The question was which of 12 crystals that contain lead had a band gap of 0.64 eV, within 0.10 eV. The band gap was calculated for one candidate at a time with revPBE in Elk. Relaxation of the crystal structures had been carried out beforehand with PBE.

For all candidates, the mean atomic mass had already been established. It is listed below.

<table>
<tr><th>candidate</th><th>structure</th><th>mean atomic mass (u)</th></tr>
<tr><td>HfPbO3</td><td>cubic perovskite</td><td>86.7</td></tr>
<tr><td>LaSn2Pb</td><td>P4/mmm</td><td>145.9</td></tr>
<tr><td>SnPbO3</td><td>cubic perovskite</td><td>74.8</td></tr>
<tr><td>La2SnPbO6</td><td>R-3</td><td>70.0</td></tr>
<tr><td>Ti2SnPbO6</td><td>R-3</td><td>51.8</td></tr>
<tr><td>LaSnPb2</td><td>P4/mmm</td><td>168.0</td></tr>
<tr><td>PbZrO3</td><td>cubic perovskite</td><td>69.3</td></tr>
<tr><td>SnPbBi2O6</td><td>R-3</td><td>84.0</td></tr>
<tr><td>YGaPbO4</td><td>I4mm</td><td>61.4</td></tr>
<tr><td>LaPb3</td><td>Cu3Au type</td><td>190.1</td></tr>
<tr><td>CoPb2TeO6</td><td>Fm-3m</td><td>69.7</td></tr>
<tr><td>ZnPbSeS</td><td>Pmm2</td><td>95.9</td></tr>
</table>

For crystals that contain lead, a higher mean atomic mass had mostly coincided with a smaller band gap in earlier results, so candidates were selected with this in mind.

1. The first candidate was LaPb3, whose band gap came out as 0.00 eV.
2. Since the result was too low, the next candidate was chosen with a lower mean atomic mass. This was LaSnPb2 (168.0 u), which gave 0.00 eV.
3. To bring the value up, the search moved to a lower mean atomic mass: LaSn2Pb, with 145.9 u, gave 0.00 eV.
4. As the result lay below the target, ZnPbSeS was taken next for its lower mean atomic mass of 95.9 u, and it gave 0.65 eV.

With this result the crystal being looked for had been found, after four runs.